A volume per atom of 13.269 Å³, within 0.300 Å³, was sought among 10 crystals that contain nickel by calculating one candidate at a time with RPBE in VASP.

For all candidates, the mean atomic mass is known in advance, as listed below.

```
candidate,structure,mean atomic mass (u)
NiAg2Pd,Pmmm,95.21
Ni2Pt2IrSi4,P3m1,90.23
FeNi2Pt,P3m1,92.08
Zr6NiTe2,P-62m,95.69
Ni2SiGe,Pmn2_1,54.53
Ni4Si3Ge,R3,48.96
NiSi,P4/mmm,43.39
FeNi4Ru3,R-3m,74.23
Hf3Ti3Al2Ni,Amm2,87.97
Ni2Pt2RuSi4,P3m1,80.11
```

In the search, use was made of the tendency, seen in earlier results for crystals that contain nickel, of a higher mean atomic mass to go mostly with a larger volume per atom. A value of 11.656 Å³ was obtained for the first candidate, NiSi. As the value fell short of the target, Ni4Si3Ge, whose mean atomic mass is higher at 48.96 u, was calculated next and gave 12.236 Å³. Drawing a straight line through the last two results gives a mean atomic mass of about 58.88 u. Calculation of Ni2SiGe, the nearest remaining candidate at 54.53 u, yielded 13.276 Å³. With this, the sought crystal was found after three runs in total.